For K2PdC2 (P-3m1), the biaxial strain in the (10-10) plane is adjusted until the calculated minimum direct gap lies within 0.006 eV of 1.266 eV. All runs use WC in GPAW. The geometries were taken from a prior relaxation with PBEsol. Calculations are available only at the following settings: -2.25, -1.5, -0.75 and 0 %.

Run 1: at -0.75 %, result 1.305 eV. Since the result lies above the target and one run fixes no direction, a further run is made at 0 %. It yields 1.352 eV. A straight line through the two most recent runs puts the target at roughly -1.37 %. The next run uses -1.5 %, the closest possible setting, and yields 1.268 eV. The result lies within the tolerance, so the search ends here.